### Screening of crystals of space group P6/mmm by Drude plasma energy

Goal: find among 11 crystals of space group P6/mmm one with a Drude plasma energy of 4.01 eV within 0.20 eV. Candidates are calculated one after another using PBE in VASP. For each candidate, the volume per atom is already known from earlier calculations. The values are:

| candidate | volume per atom (Å³) |
|---|---|
| Ti | 17.1 |
| ZrB2 | 10.3 |
| HfGa2 | 17.5 |
| ZrP2 | 16.5 |
| ScB2 | 10.1 |
| AlB2 | 8.6 |
| TaB2 | 9.2 |
| MoB2 | 8.8 |
| TaGa2 | 16.4 |
| TaAl2 | 16.3 |
| BaAu2 | 29.1 |

Guide for this search: among crystals of space group P6/mmm, those with a larger volume per atom mostly have a lower Drude plasma energy. This comes from earlier results.

The search starts with TaGa2, which gives 4.92 eV.

That is too high. Next comes a crystal with a larger volume per atom: HfGa2, at 17.5 Å³. It gives 5.38 eV.

The result for HfGa2 moved away from the target, against the rule of thumb. The volume per atom is not all that counts. The search goes on. As the value exceeds the target, a candidate with a larger volume per atom is chosen, namely BaAu2 (29.1 Å³), which yields 4.09 eV.

This is the crystal that was looked for. The search ends here.